The question was at which biaxial strain in the (001) plane the density of W2O5 (Cmmm) would come to 7.98 g/cm³, with a tolerance of 0.01 g/cm³. Calculations with rev-vdW-DF2 in VASP 6.6.1 were used to answer it. The available settings were -0.5, 0, +0.5 and +1 %, and no runs were made at other values.

The search began with a run at 0 % and a result of 8.14 g/cm³. The result was too high, and it is known that stretching a crystal usually lowers its density. The search therefore moved to +0.5 %, which gave 8.06 g/cm³.

A linear estimate from the last two runs put the target at about +1.00 %, so we ran at +1 %, the closest setting available. It gave 7.98 g/cm³. The value fell within the tolerance around the target of 7.98 g/cm³, which ended the search.